**Finding the biaxial strain in the (0001) plane that gives MoS2 (R3m) the wanted minimum direct gap**

The question is simple to state: what biaxial strain in the (0001) plane gives MoS2 (R3m) a minimum direct gap of 2.52 eV, to within 0.02 eV? Calculations with GLLB-SC in GPAW provide the answer. Before these calculations, I relaxed the crystal structures with PBE+D3(BJ). The settings at which I am able to carry out runs are -3, -2, -1 and 0 %.

I begin at 0 %, which gives 2.08 eV. The first run sat at one end of the available settings and fell short. That leaves me settings on one side only. The next is -2 %, and it gives 2.37 eV. From the last two runs, a straight line suggests about -3.0 %. I take -3 %, the nearest available setting, which gives 2.51 eV. This is within the tolerance, so the search ends here.

To close, I list the runs described above in the table below, kept in the order in which I ran them.

| strain (%) | minimum direct gap (eV) |
|---|---|
| 0 | 2.08 |
| -2 | 2.37 |
| -3 | 2.51 |